**Setting the mean nearest-neighbour distance of ZnCd3S4 (Cm) through the choice of strain along [001] under uniaxial stress**

Target: a mean nearest-neighbour distance of 2.4727 Å for ZnCd3S4 (Cm), give or take 0.0004 Å. The setting to find is the strain along [001] under uniaxial stress. Calculations are done with PET-OMat-S in UPET 0.3.1. The available settings are 0, +1, +2 and +3 %. There are no runs at any other setting.

The first run is at 0 % and gives 2.4668 Å. The value so far is too low. Since stretching a crystal usually moves its atoms apart, the next setting to try is +2 %, on the side that this points to. It gives 2.4727 Å. That meets the target of 2.4727 Å within the tolerance, which ends the search.